Task: among 11 crystals of three elements, find one with an effective hole mass of 3.53 mₑ, within 0.10 mₑ. Each candidate is calculated in turn with PBE in ABINIT. The geometries used here were relaxed with another method, PBEsol.

We already have the band gap of each candidate from earlier calculations. They are listed below.

```
candidate  structure  band gap (eV)
ZnHgS2         P-4m2          0.590
YScO3           P3m1          3.720
Al4AsP3        P-43m          1.289
TiSiO4          Cmmm          1.154
Sc4InN5         I4/m          0.995
SrSnF4          R-3m          3.525
Al4As3P        P-43m          1.350
Si7SnC8         P3m1          0.932
InBN2           P3m1          0.868
Li5AgCl6       P-3m1          3.391
B3P2N           Imm2          0.667
```

For crystals of three elements, those with a larger band gap mostly have a larger effective hole mass. This guides the choice.

First candidate: TiSiO4. Result: 1.82 mₑ. Below the target. The next candidate, Li5AgCl6, has a larger band gap of 3.391 eV. It gives 3.51 mₑ. The result meets 3.53 mₑ. This is the crystal we sought, found after two runs.